At which share of N replaced by C does the net spin moment per atom of Mn3CuN (Pm-3m) come to 1.393 μB, within 0.020 μB? Calculations with PBE in FLEUR answer this. The structures used here come from an earlier relaxation with PBEsol. Runs are available only at the following settings: 0, 33.3, 66.7 and 100 %.

Starting at 66.7 %, the calculation gives 1.273 μB. Too low so far. To find out which way to move, a second run is done at 33.3 %, with a result of 1.164 μB. The step went in the wrong direction, so the search turns around to 100 %, which gives 1.383 μB. That falls within the tolerance, which completes the search in three runs.